At which biaxial strain in the (0001) plane does the minimum direct gap of InAlN2 (R-3m) hit 2.146 eV, within 0.010 eV? We find out by running WC calculations in Quantum ESPRESSO 7.5. For this study, runs are limited to -0.5, 0, +0.5 and +1 %, with nothing in between.

We start at 0 % and get 2.183 eV. Too high so far. One run is not enough to know which way to go, so a second one at +1 % follows, giving 2.049 eV. From the last two runs, a linear estimate lands at about +0.28 %. The closest setting we can use is +0.5 %. Result: 2.116 eV. No setting hits the target. The target of 2.146 eV falls between the results for 0 % and +0.5 %, but neither lands within the tolerance. The closest is +0.5 %, at 2.116 eV. A straight line between the two puts the target at roughly +0.28 %.

The runs described above are gathered in the following table, listed in the order they were run.

| strain (%) | minimum direct gap (eV) |
|---|---|
| 0 | 2.183 |
| 1 | 2.049 |
| 0.5 | 2.116 |